# Crystals of three elements: selection by maximum zone-centre phonon frequency without LO shift

Sought: a crystal, out of 11 crystals of three elements, whose maximum zone-centre phonon frequency without LO shift is within 20.00 cm⁻¹ of 310.35 cm⁻¹. Method: r2SCAN. Program: the unnamed code. One candidate per run. The mean nearest-neighbour distance of each candidate, known from earlier calculations, is listed below.

| candidate | structure | mean nearest-neighbour distance (Å) |
|---|---|---|
| AgPtW2 | Pmm2 | 2.73 |
| ThNi2H2 | P6/mmm | 1.90 |
| Au2PdSn | P-6m2 | 2.75 |
| Mg3Zn2S5 | I4/mmm | 2.56 |
| Hf3TiO8 | P-43m | 1.99 |
| Lu2Ga8Cu | P4/mmm | 2.72 |
| NbCu3Se4 | P-43m | 2.45 |
| Mg3ZnIn2 | P-62m | 2.98 |
| MgZn3S4 | P-43m | 2.35 |
| BaSr3O4 | Pm-3m | 2.64 |
| Al3CuPt | P3m1 | 2.48 |

For crystals of three elements, earlier results indicate that the maximum zone-centre phonon frequency without LO shift is mostly lower when the mean nearest-neighbour distance is larger. This is used to select candidates.

Run 1: Lu2Ga8Cu, maximum zone-centre phonon frequency without LO shift 224.30 cm⁻¹. Since the result falls short of the target, the search turns to Mg3Zn2S5, whose mean nearest-neighbour distance is smaller, at 2.56 Å. Its result is 335.40 cm⁻¹. A straight line through the previous two results gives a mean nearest-neighbour distance of about 2.60 Å for the target. Next is BaSr3O4 (2.64 Å), the nearest remaining, with 303.53 cm⁻¹. This is within the tolerance of the target, so this crystal is the one sought.